## Target mean nearest-neighbour distance of NiSi (Pnma): scan over biaxial strain in the (001) plane

Calculations with r2SCAN in the unnamed plane-wave code were run for NiSi (Pnma) to find the biaxial strain in the (001) plane giving a mean nearest-neighbour distance of 2.2655 Å, within 0.0010 Å. The available settings were 0, +1, +2 and +3 %, and no runs were made at other values.

We started at +2 %, which gave 2.2792 Å. Because stretching a crystal usually moves its atoms apart, a value that was too high pointed towards 0 %. The run at 0 % gave 2.2650 Å. This was close enough to the target, and we stopped the search at that point.